The task is to find, among 9 films with (100) faces, one whose minimum direct gap equals 2.412 eV within 0.070 eV. Calculations with PBE in VASP 6.6.1 are done one candidate at a time. The table below gives the mean nearest-neighbour distance of each candidate, taken from earlier calculations.

| candidate | crystal structure | film | mean nearest-neighbour distance (Å) |
|---|---|---|---|
| ZrTiO4(100) | C2/m | 15.6 Å | 1.9498 |
| Mg2ZnO3(100) | C2/m | 6.4 Å | 2.1225 |
| Al3Ga2Sb4As(100) | Imm2 | 4.3 Å | 2.5888 |
| GeO2(100) | rutile | 8.9 Å | 1.8716 |
| SnCO4(100) | I-4 | 9.7 Å | 1.5048 |
| Al2InAs2P(100) | Imm2 | 8.2 Å | 2.4472 |
| AlGa4SbAs4(100) | Imm2 | 8.3 Å | 2.4925 |
| In3Sb2P(100) | I-4m2 | 6.8 Å | 2.7282 |
| In5Sb4As(100) | I-4m2 | 9.3 Å | 2.8046 |

Earlier results suggest a rule that holds for films with (100) faces. Where the mean nearest-neighbour distance is larger, the minimum direct gap is mostly smaller. We follow this rule in choosing candidates.

1. First, Al2InAs2P(100) is calculated. Its minimum direct gap is 1.564 eV.
2. The value is too low. A smaller mean nearest-neighbour distance is called for, so ZrTiO4(100) comes next (1.9498 Å). The result is 2.612 eV.
3. The last two results define a straight line. It reaches the target at a mean nearest-neighbour distance of about 2.0447 Å. Among those left, Mg2ZnO3(100) is closest, at 2.1225 Å, and gives 2.374 eV.

The result matches the target of 2.412 eV. This crystal is the one sought.